Runs with HSE06@PBE in GPAW are used to determine the biaxial strain in the (001) plane at which Bi5SbTe5Se4 (Cm) has a minimum direct gap of 0.508 eV, within 0.010 eV. These calculations start from structures that had already been relaxed with PBE+D3(BJ). Runs can be carried out at -2.4, -1.2, 0 and +1.2 %, and nowhere in between.

At 0 %, the first calculation gives 0.354 eV.
The result falls short of the target, and a second point is needed to see which way to go. At −1.2 % the value is 0.434 eV.
A straight line through the last two runs reaches the target at about −2.3 %. The nearest available setting is −2.4 %, which gives 0.502 eV.
That is close enough to the target of 0.508 eV, and the search stops after three runs.